Which of 13 sheets that contain tellurium has an effective electron mass of 0.09 mₑ, within 0.02 mₑ? You calculate the effective electron mass for one candidate at a time with r2SCAN+D3(BJ) in GPAW 26.7.0. Previous calculations supply the band gap of all candidates, listed below.

```
candidate           form  band gap (eV)
WTeSe           3 layers           0.35
MoTeS       single layer           1.10
HgPbTe2         2 layers           0.32
W2TeS3      single layer           1.68
Mo2TeSe2S   single layer           1.44
WMoTe2S2        3 layers           1.13
As2Te3      single layer           0.68
Sn4TeSe4S3  single layer           1.02
Bi3SbTe6        2 layers           0.80
BiTeI           3 layers           0.99
BiTeCl      single layer           2.15
W2TeSe2S    single layer           1.58
BiSb3Te5Se  single layer           0.96
```

The choice follows a trend from earlier results for sheets that contain tellurium. Where the band gap is larger, the effective electron mass is mostly larger as well.

The search begins with Mo2TeSe2S. The calculation yields an effective electron mass of 0.56 mₑ. Since the value exceeds the target, HgPbTe2 comes next, with a smaller band gap of 0.32 eV. It gives 0.08 mₑ. The value is close enough to 0.09 mₑ, so this crystal is the answer.